Finding the strain along [11-20] under uniaxial stress that gives Ca2IN (R-3m) a set minimum direct gap

HSE06@PBE calculations in GPAW are used to find the strain along [11-20] under uniaxial stress at which Ca2IN (R-3m) has a minimum direct gap of 3.47 eV, to within 0.01 eV. The calculations used structures previously relaxed with PBEsol. The available settings are -3, -2, -1 and 0 %, and no runs can be made at other values.

At 0 % the calculation gives 3.59 eV. The first run used a setting at one end of the available range, and its value came out too high. Only settings on one side remain, so the next run uses -1 %. It gives 3.54 eV.

The last two points put the target near -2.4 % on a straight line. Run at -2 %, the nearest available, gives 3.47 eV. That lies close enough to the target of 3.47 eV, and the search stops here after three runs.